For NaFeO2 (C2/m), we search for the biaxial strain in the (100) plane that gives an in-plane stress of 1.05 GPa, within 0.20 GPa. Each run uses PBE in GPAW. The workflow accepts only -1, -0.5, +0.5 and +1 % as settings, so the answer has to come from this list.

At -0.5 %, the first calculation yields -1.08 GPa.

With the value too low, we turn to +0.5 %, because more stretching needs more tensile stress. This run gives 1.02 GPa.

With this result inside the tolerance, the search is complete.